Using PBEsol in VASP 6.6.1, we search for the biaxial strain in the (100) plane at which the volume per atom of Sn4PbTe5 (I4/mmm) equals 31.581 Å³ to within 0.060 Å³. We should keep in mind that runs are possible only at 0, +1, +2 and +3 %.

We begin at +3 %, where the calculation yields 32.900 Å³. To correct a value that is too high, we use the fact that stretching a crystal usually gives it more volume. It points to +1 % as the next setting, for which we find 32.040 Å³. If we draw a straight line through the last two results, it meets the target at roughly -0.1 %. We therefore run at 0 %, the closest setting available, and obtain 31.607 Å³. Since this is within the tolerance of the target, the search ends at this point.